Task: find the pressure at which the density of Nb3VN4 (R-3m) reaches 7.892 g/cm³, within 0.020 g/cm³. Calculations with PET-OMat-S in UPET 0.3.1. Runs are available only at 0, 5, 10 and 15 GPa.

The first calculation, at 0 GPa, gives 7.631 g/cm³. The result is too low, and pressure raises the density. That points to 5 GPa, which was run next and gives 7.764 g/cm³.

Estimate by straight line: 9.8 GPa. Next run at 10 GPa: 7.887 g/cm³. This is within the tolerance around the target of 7.892 g/cm³, so the search ends here after three runs.